Problem: find the thickness of a film with (010) faces for which the ionisation energy of Ga4As3P (Cm) is 5.510 eV, within 0.010 eV. Method: calculations with MS2, carried out in GPAW. All crystal structures had first been relaxed with PBE, and the calculations start from these. We are restricted to runs at 4, 6, 8 and 10.1 Å.

At 8 Å, the first calculation gives 5.281 eV. Too low so far. To learn which way the value moves, we make a second run at 6 Å, which gives 5.306 eV. The last step went the right way but not far enough, so the next run is at 4 Å, further on. It gives 5.515 eV. The search is therefore complete after three runs, with the result within the tolerance.